# Which of the films that contain indium has the required surface energy

The aim is to find, among 12 films that contain indium, one with a surface energy of 1.148 J/m² to within 0.030 J/m². Each candidate was calculated in turn with PET-MAD-S 1.6 in UPET.

For each candidate, the mean nearest-neighbour distance from earlier calculations is as follows:

```json
[
  {"candidate": "GaInN2(11-20)", "crystal structure": "R-3m", "film": "6.3 Å", "mean nearest-neighbour distance (Å)": 2.00},
  {"candidate": "NbInSi2(11-20)", "crystal structure": "R3m", "film": "3.4 Å", "mean nearest-neighbour distance (Å)": 2.51},
  {"candidate": "AlGa2In2As5(11-20)", "crystal structure": "R3m", "film": "4.2 Å", "mean nearest-neighbour distance (Å)": 2.46},
  {"candidate": "AlIn2SbP2(11-20)", "crystal structure": "P-3m1", "film": "5.7 Å", "mean nearest-neighbour distance (Å)": 2.61},
  {"candidate": "Sc3In2N5(010)", "crystal structure": "Immm", "film": "4.6 Å", "mean nearest-neighbour distance (Å)": 2.19},
  {"candidate": "InBi(110)", "crystal structure": "zinc blende", "film": "4.8 Å", "mean nearest-neighbour distance (Å)": 2.90},
  {"candidate": "Ga5InAs6(010)", "crystal structure": "Cm", "film": "12.2 Å", "mean nearest-neighbour distance (Å)": 2.45},
  {"candidate": "Al2GaIn2As5(010)", "crystal structure": "Cm", "film": "6.3 Å", "mean nearest-neighbour distance (Å)": 2.47},
  {"candidate": "AlGaInBSb4(010)", "crystal structure": "Cm", "film": "4.3 Å", "mean nearest-neighbour distance (Å)": 2.44},
  {"candidate": "Ga2InAs3(100)", "crystal structure": "Imm2", "film": "10.2 Å", "mean nearest-neighbour distance (Å)": 2.47},
  {"candidate": "InSb(110)", "crystal structure": "zinc blende", "film": "14.1 Å", "mean nearest-neighbour distance (Å)": 2.82},
  {"candidate": "AlIn6(100)", "crystal structure": "C2/m", "film": "11.7 Å", "mean nearest-neighbour distance (Å)": 3.06}
]
```

Going by earlier results for films that contain indium, candidates with a larger mean nearest-neighbour distance should mostly have a lower surface energy, so the choice is made on that basis.

First up is NbInSi2(11-20): its surface energy comes out at 0.887 J/m².

That is too low, so next is a crystal with a smaller mean nearest-neighbour distance: Sc3In2N5(010), at 2.19 Å. It gives 1.131 J/m².

This crystal matches the target of 1.148 J/m², and the search stops.